Screening crystals that contain phosphorus by band gap

Our goal is a band gap of 2.04 eV, within 0.10 eV, among 15 crystals that contain phosphorus. We compute the band gap of one candidate after another with HSE06 in VASP. Before these calculations, we relax the crystal structures with PBEsol.

For each candidate, the table gives the known mean atomic mass.

\begin{tabular}{lrr}
\hline
candidate & structure & mean atomic mass (u) \\
\hline
Al2In2As3P & Pmm2 & 67.42 \\
AlGa2P3 & Cm & 43.23 \\
Ga2In2As3P & Pm & 78.10 \\
Cu3P & P6\_3/mmc & 55.40 \\
ScAlP2 & P3m1 & 33.47 \\
AlGaIn2As2P2 & Fmm2 & 67.27 \\
Al6As5P & Cm & 47.29 \\
Al3InSb2AsP & Cm & 68.15 \\
GaInP2 & Pm & 61.62 \\
AlInP2 & R3m & 50.94 \\
FePI & Pmn2\_1 & 71.24 \\
Na3MnPCO7 & P2\_1/m & 21.45 \\
Al3Sb3AsP5 & P3m1 & 56.33 \\
Cs4P3Cl3 & Cm & 73.09 \\
In2SbP & P3m1 & 95.59 \\
\hline
\end{tabular}

The choice follows a trend seen in earlier results for crystals that contain phosphorus. Those with a higher mean atomic mass mostly have a smaller band gap.

1. First we calculate FePI, which gives a band gap of 1.26 eV.
2. Too low. A lower mean atomic mass should help, so we try GaInP2 (61.62 u) and get 1.78 eV.
3. We fit a straight line to the last two results and read off a mean atomic mass of about 56.81 u. Next is Al3Sb3AsP5, whose mean atomic mass of 56.33 u is closest. It gives 0.00 eV.
4. The value for Al3Sb3AsP5 departs from the target, against expectation. We keep in mind that the mean atomic mass is only a guide, and go on. Since the value lies below the target, we move to a lower mean atomic mass and take Na3MnPCO7, at 21.45 u. It yields 4.48 eV.
5. A straight line through the last two results puts the target at a mean atomic mass of about 40.45 u. Of the candidates left, AlGa2P3 comes nearest (43.23 u), and it gives 2.30 eV.
6. Linear estimate: a mean atomic mass of about 45.83 u. Among the remaining crystals, Al6As5P (47.29 u) comes nearest, and its result is 2.12 eV.

With this crystal the search is complete after six runs, since it is the one we are looking for.